Matching a wanted density within crystals of space group P2_1/c: a computational search

Among 9 crystals of space group P2_1/c, we look for a density of 4.502 g/cm³, allowing 0.200 g/cm³. Candidates are calculated one after another with MACE-MPA-0 in MACE 0.3.16.

We list the known mean atomic mass for each candidate here.

| candidate | mean atomic mass (u) |
|---|---|
| TaNO | 70.3 |
| TiIrO4 | 50.7 |
| TaSbO | 106.2 |
| TaPO | 76.0 |
| LiLa2RuO6 | 48.2 |
| BaZrAl2O6 | 37.9 |
| Li2SO4 | 15.7 |
| TaAsO | 90.6 |
| ZnGeN2 | 41.5 |

Since earlier results for crystals of space group P2_1/c mostly pair a higher mean atomic mass with a higher density, we choose candidates accordingly.

The first candidate is LiLa2RuO6, with a density of 6.348 g/cm³.

The result is above the target. Next is BaZrAl2O6, with a lower mean atomic mass of 37.9 u, giving 4.409 g/cm³.

With this result the crystal meets the target of 4.502 g/cm³, and we stop after two runs.